The runs below search for the pressure that gives NaAgB2Se4 (I422) a band gap of 0.67 eV, allowing 0.01 eV either way. They were done with PBEsol in GPAW. Within this data set, results can only be looked up at 0, 2, 4 and 8 GPa.

The first setting tried is 0 GPa, and the result is 0.61 eV.

The first run used a setting at one end of the available range, and its value came out too low. Only settings on one side of it remain, so the next run uses 2 GPa. It gives 0.67 eV. Since this falls within the tolerance, the search is complete.